At which biaxial strain in the (001) plane does the density of HfNbN2 (Cm) come to 11.058 g/cm³, within 0.020 g/cm³? Calculations with PBEsol in VASP answer this. You may choose from -1, 0, +1 and +2 %, and no other settings are possible.

We start at −1 % and obtain 11.533 g/cm³. So far the result is too high, and it is known that stretching a crystal usually lowers its density. The search therefore continues with +1 % and obtains 11.227 g/cm³. From a linear estimate based on the last two runs, the target lies near +2.1 %. The closest setting we can use is +2 %, giving 11.072 g/cm³. This result lies within the tolerance, and the search ends here.